Question: at which isotropic strain does the volume per atom of CdS (zinc blende) reach 25.8 Å³, within 0.1 Å³? Calculations with r2SCAN in the unnamed code are used to find out. Runs can be done only at 0, +0.5, +1, +1.5, +2, +2.5 and +3 %.

First run at +3 %: 27.7 Å³. Current value too high. As a stretched lattice has more volume per atom, +2.5 % is the setting to try now. It gives 27.3 Å³. Straight-line estimate: +0.62 %. The run at +0.5 %, nearest to it, yields 25.8 Å³. Close enough to 25.8 Å³. Stopped after three runs.

The table gives every run from this search, in order of execution.

| strain (%) | volume per atom (Å³) |
|---|---|
| 3 | 27.7 |
| 2.5 | 27.3 |
| 0.5 | 25.8 |